We sought the biaxial strain in the (10-10) plane at which the band gap of BiFeO3 (R3c) reaches 1.636 eV, within 0.004 eV, using MS-B86bl calculations in VASP 6.6.1. All calculations were performed on structures relaxed beforehand with HSE06. Only the settings -2, -1, 0, +1 and +2 % are accessible in the present set of runs.

At 0 %, the initial calculation yields 1.601 eV. To establish a direction after this too-low value, we calculated at +2 %, obtaining 1.635 eV. Since this result is within the tolerance, no further runs were needed. In total, the search took two runs.